The target is a mean nearest-neighbour distance of 2.1394 Å for Na2CoRuO4 (C2/m), with a tolerance of 0.0006 Å, and the setting to be varied is the biaxial strain in the (100) plane. The calculations are done with PBE in the unnamed code. For this question, the available settings are 0, +0.8, +1.6 and +2.4 %. Runs at any setting in between cannot be made.

The initial run is made at 0 % and gives 2.1315 Å. Stretching a crystal usually moves its atoms apart, as is known from physics. With the current value too low, this fixes the side on which the next setting lies, and +0.8 % was therefore run. Its result was 2.1357 Å.

By a linear estimate from the two most recent runs, the target lies at about +1.50 %. The calculation at the nearest available setting, +1.6 %, gives 2.1395 Å. This result lies close enough to the target, so no further runs are needed.

The runs discussed so far are summarised in the table below, which keeps the order in which they were performed.

| strain (%) | mean nearest-neighbour distance (Å) |
|---|---|
| 0 | 2.1315 |
| 0.8 | 2.1357 |
| 1.6 | 2.1395 |